**Solution: a crystal among crystals of four elements with a set volume per atom**

Among 11 crystals of four elements, we look for one with a volume per atom within 0.8 Å³ of 21.5 Å³. Calculations with PBE in VASP 6.6.1 are run for one candidate at a time.

Each candidate's mean atomic mass is already available, as the table shows.

```
candidate             mean atomic mass (u)
Ti2NbMoSi8 (C222)                       42
Be2Cd2TeSe3 (Pmm2)                      76
NaLiGa2Te4 (I-4)                        85
Ti2NiIrSi2 (P2_1/m)                     67
LuScGa2O6 (P-3m1)                       46
ErZrZnFe2 (P4_2/mnm)                    87
Ca2ScAuO4 (P4/mmm)                      48
MgMn6Ga3As3 (P-6m2)                     61
AlIn3Sb2As2 (R3m)                       96
Y2Sc2InN5 (R3m)                         45
Cs2TlAsBr6 (Fm-3m)                     102
```

The choice is guided by earlier results for crystals of four elements, in which a higher mean atomic mass mostly comes with a larger volume per atom.

The search starts with LuScGa2O6, which gives 11.8 Å³. This is too low, so the next candidate should have a higher mean atomic mass: Ti2NiIrSi2, with 67 u. It gives 14.0 Å³. To bring the value up, we pick a crystal whose mean atomic mass is higher: NaLiGa2Te4, at 85 u. The result is 33.3 Å³. The linear estimate from the last two results is a mean atomic mass of about 74 u. Of the crystals left, Be2Cd2TeSe3, at 76 u, is nearest, and it gives 24.4 Å³. To summarize the outcome: the wanted crystal should have a mean atomic mass between 67 u and 76 u, judging by the results and by the rule used throughout. None of the untried candidates lies there, so the search stops without a match. For reference, the closest value is 24.4 Å³, found for Be2Cd2TeSe3.